Finding the strain along [001] under uniaxial stress for a target mean nearest-neighbour distance in Hf2NbN3 (I4/mmm)

This search concerns Hf2NbN3 (I4/mmm) and its mean nearest-neighbour distance. The target is 2.1995 Å, with a tolerance of 0.0010 Å. The setting to vary is the strain along [001] under uniaxial stress, and the runs use r2SCAN in VASP. Runs can be carried out at -2.4, -1.2, 0, +1.2 and +2.4 % and at no other settings.

A first calculation at 0 % yields 2.1954 Å. At this point the value is too low. The relevant fact is that stretching a crystal usually moves its atoms apart. This points to +1.2 % as the next setting. The run gives 2.1999 Å. This value is close enough to 2.1995 Å. The search ends after two runs.